# Finding the biaxial strain in the (100) plane at which Zr2Sn2Se7S (Cm) reaches a given volume per atom

Which biaxial strain in the (100) plane gives Zr2Sn2Se7S (Cm) a volume per atom of 24.221 Å³, to within 0.060 Å³? Calculations with PBE+D3(BJ) in VASP are used to find out. Consider only -4.5, -3, -1.5 and 0 %, since runs at any other setting are not possible here.

The run at 0 % returns 24.888 Å³.

The value so far is too high. Since stretching a crystal usually gives it more volume, the next setting is -3 %. It gives 24.221 Å³.

The value is accepted. In total, two runs were made.